# LiH2ClO (Cmcm): volume per atom as controlled by share of Li replaced by Na

The question addressed here is what share of Li replaced by Na gives LiH2ClO (Cmcm) a volume per atom of 14.4 Å³, to within 0.2 Å³. Each step is a calculation with SevenNet-0, carried out in SevenNet. The available settings are limited to 0, 25, 50, 75 and 100 %.

The search begins at 75 %, which yields 13.7 Å³. Too low so far. To establish the direction, a second point is taken at 100 %, which yields 14.5 Å³. The setting 100 % gives 14.5 Å³, which is close enough to 14.4 Å³. This concludes the search, after two runs. An interpolation between the calculated points places exactly 14.4 Å³ at about 96.9 %.